On locating a prescribed band gap among crystals of two elements

One of 15 crystals of two elements with a band gap of 1.01 eV, within a tolerance of 0.20 eV, is sought. The candidates are calculated in turn with HSE03, using VASP 6.6.1. All calculations were performed on structures that had been relaxed with LDA beforehand. The mean atomic mass of each candidate is already known and is listed in the table below.

| candidate | structure | mean atomic mass (u) |
|---|---|---|
| SiC | R-3m | 20.05 |
| Ag2O | Pn-3m | 77.25 |
| TaAs | I4_1md | 127.94 |
| ZrO2 | I4_1/amd | 41.07 |
| HfO2 | fluorite | 70.16 |
| In2O | Pn-3m | 81.88 |
| CrN | rock salt | 33.00 |
| Li2O | Pn-3m | 9.96 |
| SiGe9 | Cm | 68.18 |
| TaN | rock salt | 97.48 |
| La2S3 | Pnma | 74.80 |
| GeSe | rock salt | 75.80 |
| NaF | rock salt | 20.99 |
| GeO2 | I4_1/amd | 34.88 |
| MgS | wurtzite | 28.18 |

The selection makes use of the observation, from earlier results for crystals of two elements, that a higher mean atomic mass is mostly accompanied by a smaller band gap. The first candidate is TaAs, for which a band gap of 0.00 eV is obtained. Since the value falls short of the target, a candidate with a lower mean atomic mass is chosen, namely TaN (97.48 u). The calculation yields 0.00 eV. The value is too low. The next candidate is therefore In2O, whose mean atomic mass is lower, at 81.88 u, and for which 0.00 eV is obtained. To raise the result, a crystal with a lower mean atomic mass is required, and HfO2, with 70.16 u, is selected. It gives 5.24 eV. If the last two results are joined by a straight line, the target corresponds to a mean atomic mass of about 79.62 u. Among the remaining crystals, Ag2O, at 77.25 u, lies nearest. It yields 1.06 eV. This crystal is therefore the one that was sought, and the search ends.